The lattice parameter a of LaAlO3 (cubic perovskite) is to be brought to 3.7406 Å, within 0.0030 Å, by varying the pressure. Each run is an r2SCAN+D4 calculation in VASP. Only the settings 0, 3, 6, 9 and 12 GPa are available for runs.

The first run, at 0 GPa, gives 3.7748 Å.

So far the value is too high, and pressure usually shortens the lattice parameters. Hence the next run uses 3 GPa. Result: 3.7580 Å.

The last two runs give a linear estimate of about 6.1 GPa. At 6 GPa, the nearest available setting, the result is 3.7422 Å.

That is within the tolerance. The search stops here, after three runs.

Summary of all runs, in chronological order:

```
pressure (GPa)   a (Å)
0               3.7748
3               3.7580
6               3.7422
```